The task is to find a crystal with a minimum direct gap of 0.59 eV, within 0.04 eV. There are 13 crystals that contain arsenic to choose from. We calculate them one by one with WC in GPAW 26.7.0. We already have the volume per atom for all candidates from earlier calculations. They are listed below.

```
candidate      structure  volume per atom (Å³)
Ga2AsP             P-4m2                  21.8
Al4As3P             Amm2                  22.3
In3AsP2            I-4m2                  26.2
SrCa2AsN          P4/mmm                  22.6
GaAs         zinc blende                  23.0
GaInAsP             Pmm2                  24.1
Be2GeSnAs4           I-4                  20.9
Al4Sb2AsP            I-4                  25.1
Ga5As4P              I-4                  22.5
Al2GaAs2P           P3m1                  22.1
ScPdAs      half-Heusler                  18.6
Al3AsP2             P3m1                  21.3
Al2SbAs            P-4m2                  25.9
```

The volume per atom helps us here. In earlier results for crystals that contain arsenic, crystals with a larger volume per atom mostly had a smaller minimum direct gap.

Our first choice is Ga2AsP. The calculated minimum direct gap is 0.93 eV. The result is too high. A crystal with a larger volume per atom should help. We choose GaAs, at 23.0 Å³, and get 0.33 eV. A linear estimate through the two most recent results gives a volume per atom of about 22.5 Å³. Of the candidates still available, Ga5As4P lies nearest at 22.5 Å³, and its result is 0.58 eV. This crystal meets the target of 0.59 eV. The search ends after three runs.